Effect of pressure on the density of Al2SbP (P4/mmm)

We want the pressure at which Al2SbP (P4/mmm) has a density of 4.33 g/cm³, to within 0.01 g/cm³. The runs below use PBEsol in VASP. For this question, the choice is limited to 0, 1.5, 3 and 6 GPa, since those are the only settings at which runs are possible.

The first run, at 1.5 GPa, gives 4.41 g/cm³. At this point the result is too high. It is known that pressure raises the density. Following that, the next run uses 0 GPa, and the value there is 4.33 g/cm³. That meets the target within the tolerance, which ends the search after two runs.